This section records a search for the thickness of a film with (110) faces that brings the mean nearest-neighbour distance of MgO (rock salt) to 2.0846 Å, with a tolerance of 0.0030 Å. All runs use rigid-ion Morse in LAMMPS 22 Jul 2025. Calculations are available only at the following settings: 6, 10.4, 14.9 and 19.3 Å.

The first setting tried is 19.3 Å, and the value there is 2.0932 Å.

With the first value too high at an end of the available range, all remaining settings lie on one side of it. Next comes 14.9 Å, at which the result is 2.0852 Å.

This is within the tolerance, and the search ends after two runs.